**Tuning the volume per atom of Sc2AlInN4 (Pmmm) by biaxial strain in the (001) plane**

We looked for the biaxial strain in the (001) plane at which the volume per atom of Sc2AlInN4 (Pmmm) comes to 11.300 Å³, allowing a tolerance of 0.030 Å³. Each run used PBE in Quantum ESPRESSO. Bear in mind that we can only look at -1.5, -0.75, 0, +0.75 and +1.5 %, since those are the settings for which runs can be done here.

At 0 %, the starting point, the result is 11.180 Å³. The value so far is too low. Since stretching a crystal usually gives it more volume, the next setting to try is +1.5 %, which gives 11.444 Å³. A straight-line estimate through the last two runs lands at about +0.68 %. Since +0.75 % is the nearest available setting, that was run next, giving 11.312 Å³. The run at +0.75 % gives 11.312 Å³, which lies within tolerance of the target, so the search stops after three runs.